This search covers 10 crystals that contain aluminium. The target is an effective hole mass of 0.41 mₑ, within 0.06 mₑ. We run PBE in the unnamed plane-wave code for one candidate at a time.

Earlier calculations provide one more number per candidate, the minimum direct gap. See the table.

```
candidate          minimum direct gap (eV)
ScAlO3 (R3c)                         4.807
AlAgSe2 (I-42d)                      1.104
AlGa2In3N6 (Cm)                      0.586
LuAl2GaO6 (R3)                       4.097
Al4SbAs2P (Cm)                       0.988
AlBPN (P3m1)                         1.290
YAlGa4N6 (Cm)                        2.110
Y2Sc2AlIn3N8 (P2)                    1.102
Al3InO6 (R3)                         3.599
AlGa4As5 (I-4m2)                     0.451
```

Which candidate comes next? For crystals that contain aluminium, earlier results help. A larger minimum direct gap there mostly means a larger effective hole mass.

First we calculate Al3InO6. Its effective hole mass is 2.27 mₑ. This is too high. So we pick a crystal with a smaller minimum direct gap: AlGa4As5, with 0.451 eV. It gives 0.08 mₑ. From the last two points, a straight line suggests a minimum direct gap near 0.925 eV. We take Al4SbAs2P, which has 0.988 eV. The result is 0.24 mₑ. A straight line through the last two results reaches the target at a minimum direct gap of about 1.559 eV. The nearest remaining candidate is AlBPN, with 1.290 eV. We get 0.40 mₑ. This is the crystal we were looking for.